Finding a crystal with a wanted mean nearest-neighbour distance among crystals of four elements

I searched 14 crystals of four elements for a mean nearest-neighbour distance of 2.51 Å, allowing 0.02 Å. The calculations were made with PBE+D3(BJ) in the unnamed code, one candidate after another.

The table below lists the mean atomic mass of each candidate, which was known beforehand:

```
candidate,mean atomic mass (u)
GeSnSe3S (Cm),76.72
Nb2SeS3Br4 (Cm),68.06
VMnSe2S2 (P-6m2),54.66
ScVTe2Se2 (P-6m2),84.84
ZnHgH3F (Amm2),48.00
TaWAs2Cl2 (P-6m2),97.59
Ge2SnSe3S3 (P31m),66.34
TiSn2Se3S3 (P3m1),68.71
In2Bi2Te3Se3 (Cm),126.73
ZrTiSnSe6 (Cm),81.29
Sb2PI2Cl (Pmc2_1),93.96
ZnHgTeSe (Pmm2),118.14
ZrHf2VTe8 (P-3m1),126.66
Hf2Sn2Se7S (Cm),98.27
```

Earlier results for crystals of four elements show that those with a higher mean atomic mass mostly have a larger mean nearest-neighbour distance. I used this to guide the choice of candidates. I began with TiSn2Se3S3, whose mean nearest-neighbour distance came out as 2.58 Å. To bring the value down, the next crystal needed a lower mean atomic mass. I took Ge2SnSe3S3, with 66.34 u, and the result was 2.51 Å. This is the crystal I was looking for, so the search ends here.